For AlGaInN3 (Cm), the biaxial strain in the (010) plane giving a minimum direct gap of 0.82 eV within 0.03 eV is located with PBE calculations in Quantum ESPRESSO 7.5. Computations were restricted to -2.4, -1.2, 0, +1.2 and +2.4 %.

At 0 %, the first run yields 1.16 eV. The value is too high. Since a single run gives no direction, a second run follows at -2.4 %, giving 1.45 eV. A linear estimate from the last two runs puts the target at about +2.8 %. The nearest setting available is +2.4 %, which gives 0.81 eV. This lies within tolerance, so the search stops after three runs.